# On the pressure at which Sn2Pb2Se3S (I4/mmm) attains a prescribed lattice parameter c

To find the pressure that brings the lattice parameter c of Sn2Pb2Se3S (I4/mmm) to 12.05 Å within 0.01 Å, a series of r2SCAN calculations was run in VASP 6.6.1. Calculations are, however, available only at 0, 0.5, 1, 1.5 and 2 GPa, so the answer must be drawn from these settings alone.

The calculation at 1.5 GPa returns 12.02 Å. 1 GPa is the setting taken next. The reasoning is straightforward: the value is at present too low, and pressure usually shortens the lattice parameters. At 1 GPa the calculation gives 12.05 Å. As this is within the tolerance of the target, the search is complete, having required two runs in all.